**Searching crystals of space group P4/nmm for a chosen minimum direct gap**

We look for a minimum direct gap of 1.080 eV, within 0.050 eV, among 10 crystals of space group P4/nmm. Each candidate is calculated separately. The method is rVV10, the unnamed program. We already have the formation energy for all candidates from earlier calculations. They are listed below.

```
candidate  formation energy (eV/atom)
SnPbCl4                       -1.2026
ZnSnO2                        -1.3063
SnPbBr4                       -0.9868
ZnGeO2                        -1.1764
MgZnSn2O4                     -1.6376
SnO                           -1.4408
CdPbPF                        -0.8808
BiBrO                         -1.3759
SnPbF4                        -2.4531
Pb2SeS                        -0.6298
```

The formation energy helps us here. In earlier results for crystals of space group P4/nmm, crystals with a higher formation energy mostly had a smaller minimum direct gap. Our first choice is SnPbBr4. The calculated minimum direct gap is 1.575 eV. The value is above the target. Next comes Pb2SeS, whose formation energy is higher at -0.6298 eV/atom. The result is 0.360 eV. Linear estimate puts the formation energy at about -0.8414 eV/atom, so CdPbPF (-0.8808 eV/atom) is next. It gives 0.982 eV. No crystal was found. The wanted formation energy lies between -0.9868 eV/atom and -0.8808 eV/atom, judging by the results and the rule that guided the search. The untried candidates all fall outside this range. The closest was CdPbPF, with 0.982 eV.